**AlN (wurtzite): strain along [11-20] under uniaxial stress required for a specified band gap**

Calculations with PBE in VASP are used to find the strain along [11-20] under uniaxial stress at which AlN (wurtzite) has a band gap of 3.792 eV, within 0.010 eV. Runs are available only at the following settings: 0, +1.2, +2.4 and +3.6 %.

The initial run is made at 0 % and gives 4.056 eV.

With the first run at an end of the range and its value too high, only one direction is left to explore. The workflow continues with +1.2 %: 3.969 eV.

The last two runs define a straight line that meets the target at about +3.6 %. The nearest possible setting, +3.6 %, yields 3.791 eV.

This value is close enough to the target, and the search stops here.